The task is to find, among 17 crystals of space group Cmmm, a crystal with a formation energy of -0.6836 eV/atom, to within 0.1000 eV/atom, calculating one candidate at a time with PBEsol in VASP. To guide the choice, this is the mean atomic mass of every candidate, already known:

| candidate | mean atomic mass (u) |
|---|---|
| W2MoS8O | 61 |
| LaPd2Pt3 | 156 |
| HfSnO4 | 60 |
| MnPt7 | 178 |
| HfSiGe2O8 | 40 |
| HfSnS4 | 71 |
| HfVSe4 | 91 |
| Ba2SrNb3O9 | 52 |
| TaVAl6 | 49 |
| MgHg3O4 | 86 |
| HgPt3O6 | 88 |
| HfSiSn2O8 | 48 |
| Al3Cu2Ir | 67 |
| SnTeO4 | 52 |
| ZrGe2SnO8 | 40 |
| RuWO4 | 58 |
| W2MoO9 | 51 |

So, going by earlier results for crystals of space group Cmmm, a higher mean atomic mass mostly means a higher formation energy, and that is how the candidate is chosen. First up is RuWO4, which gives -1.6172 eV/atom. We're below the target, so we pick HgPt3O6, whose mean atomic mass of 88 u is higher. That gives -0.6025 eV/atom. So the search stops here, since this crystal is the one we were after, found after two runs.